### A search among crystals of space group F-43m for a given volume per atom

We searched among 13 crystals of space group F-43m for one with a volume per atom of 16.5 Å³, within 0.6 Å³, calculating the volume per atom with PBE in VASP 6.6.1 for one candidate at a time.

The mean atomic mass of each candidate is already known and is listed in the following table.

```
candidate	mean atomic mass (u)
CuMoH6	20.7
HoSiI4	116.8
CaCu4Bi	83.9
LaNb4O	87.8
Si4C3	21.2
CsBaPd4	116.0
SiB4N	14.2
KCaLaFeO6	37.0
CdSi4O	40.1
CdSb2O4	60.0
CoGeF4	34.6
NbH5	16.3
WSi5	54.0
```

The choice of candidates was guided by earlier results for crystals of space group F-43m, in which a higher mean atomic mass mostly goes together with a larger volume per atom.

The search started with CaCu4Bi, whose volume per atom comes out as 17.3 Å³.

The value exceeds the target, and we therefore selected CdSb2O4, whose mean atomic mass of 60.0 u is lower. Its calculation gives 16.8 Å³.

This crystal is therefore the one sought, and the search ended after two runs.